At which pressure does the volume per atom of TiS2 (I-42d) come to 22.20 Å³, within 0.09 Å³? This was determined from PBEsol calculations in VASP. Runs can only be performed at the following settings: 0, 0.5, 1 and 1.5 GPa.

At 0.5 GPa, a value of 23.31 Å³ is obtained. The value so far is too high. Since pressure lowers the volume per atom, the next run uses 1.5 GPa, which gives 22.25 Å³. The target of 22.20 Å³ is thus met within tolerance, and the search stops here.